Among 10 crystals that contain germanium, one with a minimum direct gap of 4.20 eV is sought. The tolerance is 0.10 eV. Candidates are calculated one after the other with HSE03 in the unnamed plane-wave code. All structures had first been relaxed with PBEsol.

Known values of the mean atomic mass for the candidates are these.

```
candidate  structure  mean atomic mass (u)
Sc2SiGeO7         Cm                 27.51
Ca2GeO4       I4/mmm                 30.97
Sr2TiGeO6      P-3m1                 39.17
GeSn3O8        I-42m                 46.40
HfSiGe2O8       Cmm2                 39.99
TiGeO4          Cmmm                 30.75
GeO2          rutile                 34.88
Ga2SiGeO7         Cm                 32.01
Ru2SiGe         P2_1                 75.71
Zn4SiGeO8        I-4                 35.02
```

Among crystals that contain germanium, a higher mean atomic mass mostly goes with a smaller minimum direct gap. Earlier results show this. The choice of candidate follows from it. First candidate: Sc2SiGeO7. The calculation gives 6.40 eV. This lies above the target. The search moves to a higher mean atomic mass. The candidate is HfSiGe2O8 (39.99 u), and it gives 3.90 eV. The last two results suggest, on a straight line, a mean atomic mass of about 38.49 u. The nearest candidate still open is Sr2TiGeO6 (39.17 u). Its result is 3.90 eV. This lies below the target. The search moves to a lower mean atomic mass. The candidate is Zn4SiGeO8 (35.02 u), and it gives 4.13 eV. With 4.13 eV, Zn4SiGeO8 is close enough to 4.20 eV. The search ends here.